To find which of 8 crystals that contain lanthanum reaches a formation energy of −0.450 eV/atom (within 0.100 eV/atom), I ran MACE-MPA-0 in MACE on one candidate after another.

I collected the volume per atom of the candidates from earlier calculations in this table:

| candidate | structure | volume per atom (Å³) |
|---|---|---|
| La2ScAlO6 | P4/mmm | 12.29 |
| La4MnFe3Si4 | P-4m2 | 19.81 |
| CaLa2SnO6 | R-3 | 14.93 |
| La2TiZnO6 | R-3 | 12.60 |
| NaLaZr2O6 | Pmma | 13.93 |
| LaNbO4 | C2/c | 14.42 |
| Na2La2SeO3 | Imm2 | 22.23 |
| NaLaBi | I4/mmm | 36.02 |

For crystals that contain lanthanum, earlier results show that those with a larger volume per atom mostly have a higher formation energy, so I used that to guide the choice.

The first run, on La4MnFe3Si4, gives −0.576 eV/atom. To bring the value up, Na2La2SeO3 is chosen for its larger volume per atom (22.23 Å³). Result: −2.452 eV/atom. That result for Na2La2SeO3 goes against the trend, so the volume per atom alone doesn't decide it. I continued from this point. To bring the value up, NaLaBi is chosen for its larger volume per atom (36.02 Å³). Result: −0.495 eV/atom. That matches −0.450 eV/atom, so this is the crystal I was after, found in three runs.